At which biaxial strain in the (001) plane does the mean nearest-neighbour distance of AlGaIn2O6 (Cm) come to 1.9371 Å, within 0.0010 Å? Calculations with SevenNet-l3i5+D3(BJ) in SevenNet answer this. Calculations can be run only at the following settings: -2, -1, 0, +1 and +2 %.

At 0 %, the first calculation gives 1.9473 Å. So far the result is too high. It is known that stretching a crystal usually moves its atoms apart, and this points to -2 % as the next setting. That run gives 1.9375 Å. That result is close enough to 1.9371 Å, and the search stops.